### Picking one of the crystals with the wurtzite structure by its elastic constant C13

We want to find, among 9 crystals with the wurtzite structure, one with an elastic constant C13 of 57.01 GPa, give or take 3.00 GPa. I calculate the elastic constant C13 with PBE in VASP 6.6.1 for one candidate after the other.

For reference, these are the formation energies of the candidates, known from earlier calculations:

```
candidate  formation energy (eV/atom)
BN                             −1.193
AlN                            −1.413
ZnO                            −1.437
SiSn                            0.161
ZnSe                           −0.702
CuCl                           −0.407
InN                             0.091
BP                             −0.414
GaN                            −0.467
```

What helps here is that, for crystals with the wurtzite structure, earlier results show a higher formation energy mostly going with a lower elastic constant C13. I picked candidates on that basis. Starting with CuCl, the result was 39.00 GPa. The result lies below the target. The next candidate was ZnSe, with a lower formation energy of −0.702 eV/atom, and it gave 31.32 GPa. With ZnSe, the result went the wrong way, which shows that the formation energy doesn't decide everything. I continued the search. Since the result is below the target, I moved to a lower formation energy and took BN (−1.193 eV/atom), which gave 58.45 GPa. Since that is close enough to 57.01 GPa, this crystal is the one the search was meant to find, and the search ends after three runs.